Which of 12 crystals that contain gallium had a band gap of 1.287 eV, within 0.100 eV? We calculated one candidate after another with HSE06 in VASP. Structural relaxation had been done separately, with PBEsol. The table gives the mean atomic mass of each candidate, known in advance.

| candidate | structure | mean atomic mass (u) |
|---|---|---|
| AlGaIn2Se6 | P-6m2 | 80.02 |
| AlGaIn2SbAs3 | Pmm2 | 84.11 |
| LaGaO3 | R-3c | 51.33 |
| Ga2HgS4 | P1 | 66.90 |
| AlGa3O6 | Cm | 33.21 |
| Al3Ga2In3As6P2 | Pm | 67.27 |
| Al3GaSbAs3 | R3m | 62.15 |
| Al2Ga3InAs6 | P31m | 68.96 |
| La2Sc4GaInN8 | Cmmm | 47.14 |
| Al3GaSb3P | Cm | 68.37 |
| AlGaIn4As5P | Cm | 80.13 |
| Ga2InP3 | I-4m2 | 57.86 |

For crystals that contain gallium, a higher mean atomic mass had mostly come with a smaller band gap in earlier results, so the search followed that trend.

For the first candidate, AlGa3O6, the band gap came out as 4.632 eV. The result was above the target, so Al3GaSbAs3 came next, at a higher mean atomic mass of 62.15 u. It gave 1.346 eV. This was the crystal being looked for, and the search ended there.